Calculations with PBEsol+D3(BJ) in VASP, done one candidate at a time, are used to find which of 12 crystals of three elements has a density of 7.73 g/cm³ within 0.20 g/cm³. Each candidate's mean atomic mass, known beforehand, is given in the following table.

| candidate | mean atomic mass (u) |
|---|---|
| ZnCdO2 (P4/mmm) | 52.4 |
| NaHS (R3m) | 18.7 |
| LuInN2 (P4/mmm) | 79.5 |
| AlIn3As4 (P-43m) | 83.9 |
| NaHS (P2_1/m) | 18.7 |
| LiAlSi (half-Heusler) | 20.7 |
| MgIn2O4 (spinel) | 45.4 |
| InCuSe2 (P-4m2) | 84.1 |
| Cd3PbTe4 (P-43m) | 131.9 |
| Mg2AsN3 (Cmc2_1) | 27.6 |
| Hg3Te2Se (I-4m2) | 156.0 |
| ZnCd3Te4 (P-43m) | 114.1 |

Within crystals of three elements, earlier results link a higher mean atomic mass to a higher density in most cases, which guides the choice of candidates. The search opens with LuInN2, whose density comes out as 10.41 g/cm³. With the result too high, Mg2AsN3 is chosen for its lower mean atomic mass of 27.6 u. It returns 3.89 g/cm³. Linear estimate: a mean atomic mass near 58.2 u. The closest remaining candidate is ZnCdO2, at 52.4 u, with a result of 7.67 g/cm³. Here the crystal that was looked for is found, and no further candidates are needed.